# Tuning the mean nearest-neighbour distance of Mg2Pb (antifluorite) by pressure

The aim is to find the pressure that gives Mg2Pb (antifluorite) a mean nearest-neighbour distance of 2.8921 Å, to within 0.0070 Å. Runs with PBEsol in GPAW settle the question. Runs are available only at the following settings: 0, 2, 4 and 8 GPa.

A first run at 0 GPa yields 2.9524 Å. Going to 2 GPa is the natural next step, because the value is too high and pressure usually brings the atoms closer together. The run at 2 GPa gives 2.9078 Å. Going the same way a bit further, the run at 4 GPa gives 2.8713 Å. Here the search runs out of settings. The result for 2 GPa and the result for 4 GPa sit on either side of 2.8921 Å, but neither is within the tolerance. Of the two, 2 GPa comes closest with 2.9078 Å. Joining the two results with a straight line reaches 2.8921 Å near 2.9 GPa.